I looked for the strain along [11-20] under uniaxial stress that brings the density of Co6NiPt (P-6m2) to 11.371 g/cm³, within 0.007 g/cm³, using PBEsol in VASP 6.6.1 and trying one setting after another. Bear in mind that the calculations can be set up at -1, 0, +1 and +2 % and at no other settings.

I started at 0 % and got 11.416 g/cm³.
The value so far was too high, and since stretching a crystal usually lowers its density, the next setting had to lie on the side that corrects this. I chose +1 %, which gave 11.368 g/cm³.
Since this lies within the tolerance, the search was complete after two runs.